Which of 14 crystals that contain potassium has a density of 4.484 g/cm³, within 0.300 g/cm³? We calculate the density one candidate at a time with PBE in VASP 6.6.1. The mean atomic masses of the candidates, known in advance, are:

| candidate | structure | mean atomic mass (u) |
|---|---|---|
| KSrRe4 | F-43m | 145.26 |
| K3Pd | I4/mmm | 55.93 |
| KGa2 | Immm | 59.51 |
| KHf3O2 | P-3m1 | 101.09 |
| KCu3C | Pm-3m | 48.35 |
| K4TeBr2 | P-1 | 63.40 |
| K3Rh | P6_3/mmc | 55.05 |
| K4PbS3 | P4/mmm | 57.47 |
| K3F2 | P4/mbm | 31.06 |
| KI | Imm2 | 83.00 |
| KHoC | P6/mmm | 72.01 |
| K3C | P6/mmm | 32.33 |
| KAg4Sb3 | P4/mmm | 104.48 |
| KZnI3 | P4/mmm | 97.04 |

In earlier results for crystals that contain potassium, the mean atomic mass and the density mostly rose together, with a higher mean atomic mass matching a higher density. This informs which candidate comes next.

The first candidate is KI, and its density comes out as 2.979 g/cm³. This is too low, so the next candidate has a higher mean atomic mass: KZnI3, with 97.04 u. It gives 4.188 g/cm³. The result is close enough to 4.484 g/cm³, and this crystal completes the search.